For NiAu3 (Cu3Au type), the pressure giving a lattice parameter a of 4.0128 Å within 0.0030 Å is sought through PET-OMat-S calculations in UPET 0.3.1. We considered exclusively the values 0, 2, 4, 6 and 8 GPa.

The first run, at 8 GPa, gives 3.9489 Å.

Because pressure usually shortens the lattice parameters, a result that is too low points to 4 GPa as the next setting. This run gives 3.9791 Å.

Following a straight line through the latest pair of runs points to roughly -0.5 GPa. The calculation at 0 GPa returns 4.0133 Å.

The search ends at 0 GPa with 4.0133 Å, after three runs.